In this protocol the minimum direct gap of 11 crystals of space group R3m is calculated one crystal after the other with LDA in Quantum ESPRESSO 7.5 until one of them reaches 1.856 eV within 0.080 eV. Before these calculations, the crystal structures had been relaxed with PBE+D3(BJ). For every candidate the mean atomic mass is known in advance, and it is given in the table below.

| candidate | mean atomic mass (u) |
|---|---|
| Zr2BrN2Cl | 54.30 |
| In2SeS | 85.17 |
| AlGaO3 | 28.94 |
| BiSbS3 | 85.38 |
| Ga4TeSe2S | 74.56 |
| Al2SeS | 41.25 |
| H6CNF | 5.67 |
| Sb2Te2Se | 115.54 |
| LiInPBr | 58.16 |
| Ga4Se3S | 68.48 |
| W2SeS3 | 90.47 |

Since earlier results for crystals of space group R3m show a smaller minimum direct gap mostly accompanying a higher mean atomic mass, this relation serves as a guide in the search. We begin with H6CNF, and the calculation gives 6.357 eV. The result is above the target, so we continue with BiSbS3, a candidate with a higher mean atomic mass (85.38 u), and obtain 0.280 eV. From the last two results on a straight line, the target lies at about 64.71 u in mean atomic mass. The run on Ga4Se3S (68.48 u) gives 0.701 eV. By a straight line through the last two results, the target lies near a mean atomic mass of 22.12 u. AlGaO3 comes closest among the rest (28.94 u) and gives 1.877 eV. This crystal thus meets the target within the tolerance, which concludes the search after four runs.